Finding the pressure that gives AlB3N4 (Pmm2) the wanted effective electron mass

At which pressure does the effective electron mass of AlB3N4 (Pmm2) reach 0.628 mₑ, within 0.009 mₑ? I answer this question with vdW-DF-C09 calculations in SIESTA. All structures come from an earlier relaxation with PBE+D3(BJ). I can only run the calculation at the following settings: 0, 1.5, 3 and 4.5 GPa.

My first run is at 0 GPa. The result is 0.811 mₑ. My first run used a setting at the end of the range, and its value came out too high. Only settings on one side remain, so I try 3 GPa next, which gives 0.663 mₑ. The change was in the right direction, though not large enough. A run further on, at 4.5 GPa, yields 0.626 mₑ. That meets the tolerance, and the search is complete.